This page records a search among 9 crystals that contain potassium for an effective electron mass of 0.481 mₑ, within 0.005 mₑ. Each candidate is calculated in turn with PBEsol in PySCF.

For reference, band gap is listed below for all candidates, taken from calculations made earlier.

| candidate | structure | band gap (eV) |
|---|---|---|
| KLaHf2O6 | Fm-3m | 2.99 |
| K6ICl5 | Cmmm | 4.47 |
| K2PtI4 | P4/mmm | 1.01 |
| KLiH2S2 | P-4m2 | 2.96 |
| CsKSnCl6 | F-43m | 2.43 |
| KLiH2Se2 | P-4m2 | 2.26 |
| K2PtI3Br | Amm2 | 1.01 |
| KLaTi2O6 | Fm-3m | 1.67 |
| K2PtI2Br2 | Cmmm | 0.94 |

Among crystals that contain potassium, a larger band gap has mostly been found together with a smaller effective electron mass in earlier results. The choice of the next candidate was guided by this.

The search is started with KLiH2Se2. Its effective electron mass is found to be 0.336 mₑ.

With the result below the target, K2PtI2Br2 is calculated next, as its band gap of 0.94 eV is smaller. This yields 0.482 mₑ.

This crystal is therefore the one that was sought, and the search ends after two runs.